Crystals of space group P4/m with a target bulk modulus: a computational search

To identify which of 10 crystals of space group P4/m has a bulk modulus of 127.8 GPa within 2.0 GPa, we compute the bulk modulus of individual candidates sequentially with PET-MAD-S 1.6 in UPET 0.3.1.

For each candidate, the mean nearest-neighbour distance has been determined in earlier calculations. These values are collected below.

| candidate | mean nearest-neighbour distance (Å) |
|---|---|
| Li2WGeO6 | 1.973 |
| Hf5TiSi4 | 2.590 |
| Li2TiWO6 | 1.985 |
| LuYB4C4 | 1.744 |
| Cs2GePbI6 | 3.224 |
| Li2HfWO6 | 2.015 |
| Li2WPbO6 | 2.018 |
| HfTi5Si4 | 2.527 |
| Li2WSiO6 | 1.908 |
| LaYB4C4 | 1.780 |

Earlier results for crystals of space group P4/m show that those with a larger mean nearest-neighbour distance mostly have a lower bulk modulus. This tendency guides the choice of candidates.

For the first candidate, Li2WSiO6, the calculation yields 181.4 GPa. The result being too high, the search proceeds to HfTi5Si4, whose mean nearest-neighbour distance of 2.527 Å is larger. It returns 126.5 GPa. This crystal is therefore the one sought, and the search ends after two runs.